Selecting from crystals that contain germanium a crystal of given volume per atom

There are 9 crystals that contain germanium to choose from, and the aim is a volume per atom of 11.9 Å³, within 0.2 Å³. Each candidate's volume per atom is computed separately at the PBE level in SIESTA 5.4.2.

The mean atomic mass is already known for every candidate and is listed in the following table.

| candidate | structure | mean atomic mass (u) |
|---|---|---|
| Pt2SiGe | Pmc2_1 | 123 |
| Ni3Ge | Cu3Au type | 62 |
| Ni2PdRuGe4 | Pm | 77 |
| GeSb2Te3Se | Imm2 | 111 |
| TaGe2 | Pnma | 109 |
| NiPt5SiGe3 | Amm2 | 128 |
| CaMgGe4O10 | P1 | 32 |
| Ru4Si3Ge | Pm | 70 |
| PdPt5SiGe2 | Amm2 | 139 |

Which candidate to try is decided with reference to crystals that contain germanium, for which earlier work shows that a higher mean atomic mass is mostly accompanied by a larger volume per atom.

The first candidate is CaMgGe4O10, whose volume per atom comes out at 11.5 Å³. This is too low, so a crystal with a higher mean atomic mass is taken next: Ni3Ge, whose mean atomic mass is 62 u. It gives 11.6 Å³. The next candidate, Ru4Si3Ge, has a higher mean atomic mass, namely 70 u, since the last result was too low. Its value is 14.1 Å³. No crystal meeting the target of 11.9 Å³ was found. On the basis of the results and of the rule by which candidates were chosen, its mean atomic mass ought to lie between 62 u and 70 u. None of the untried candidates falls there, and the closest result, that of Ni3Ge, was 11.6 Å³.